Biaxial strain in the (001) plane and the minimum direct gap of GaInSeS (Pmn2_1)

r2SCAN calculations in VASP 6.6.1 locate the biaxial strain in the (001) plane that gives GaInSeS (Pmn2_1) a minimum direct gap of 1.853 eV, within 0.020 eV. The setup permits calculations at -2, -1, 0, +1 and +2 % and at no other settings.

The first run, at 0 %, gives 1.952 eV. That is too high, and one run does not show which way to go, so the second run uses +1 %. It gives 1.891 eV.

From the last two runs, a linear estimate gives about +1.6 %. The closest setting is +2 %, and it gives 1.813 eV. The available settings do not include one that hits the target. Settings +1 % and +2 % are adjacent and their results enclose 1.853 eV, but both miss the tolerance. Setting +1 % gives the closer value, 1.891 eV. A straight line through the two results crosses the target at about +1.5 %.

The following table collects all runs from this study in the order they were carried out.

```json
[
  {"strain (%)": 0, "minimum direct gap (eV)": 1.952},
  {"strain (%)": 1, "minimum direct gap (eV)": 1.891},
  {"strain (%)": 2, "minimum direct gap (eV)": 1.813}
]
```